We want the minimum direct gap of RbF (rock salt) to come to 5.665 eV, give or take 0.006 eV, by changing the biaxial strain in the (111) plane. Each run is a calculation with PBEsol in Quantum ESPRESSO 7.5. Only the following settings are available for runs: 0, +0.8, +1.6 and +2.4 %.

Starting at 0 %, we find 5.747 eV. The result at the extreme setting exceeds the target, which leaves settings on a single side. Of these, +1.6 % is the next to run, and it returns 5.664 eV. This result is close enough to the target of 5.665 eV, and we stop here after two runs. Interpolated between the runs, the value would equal 5.665 eV at roughly +1.581 %.